## Determination of the thickness of a film with (100) faces at which HfTiN (Cmmm) attains a specified density of states near the Fermi level

Calculations with PBEsol, carried out in VASP, were used to determine the thickness of a film with (100) faces at which the density of states near the Fermi level of HfTiN (Cmmm) equals 0.710 states/eV per atom within 0.008 states/eV per atom. Results exist for the settings 3.5, 7, 10.4 and 13.9 Å only. Intermediate settings were not computed.

The search begins at 3.5 Å, where the result is 0.772 states/eV per atom.

A value that is too high at the outermost setting leaves only one direction open. This was the outcome of the first run, and the search continued with 7 Å, which gave 0.713 states/eV per atom. This is within the tolerance, and the search ends here.